The mean nearest-neighbour distance of TaB (rock salt) should come to 2.301 Å (tolerance 0.001 Å). The share of Ta replaced by Nb is varied, and each setting is calculated with r2SCAN in the unnamed code. We can set up runs at 0, 25, 50, 75 and 100 % and at no other setting.

Run 1, at 50 %, yields 2.298 Å. Too low so far, and one run does not show which way to go. A second run at 75 % gives 2.301 Å. With 2.301 Å at 75 %, the search ends.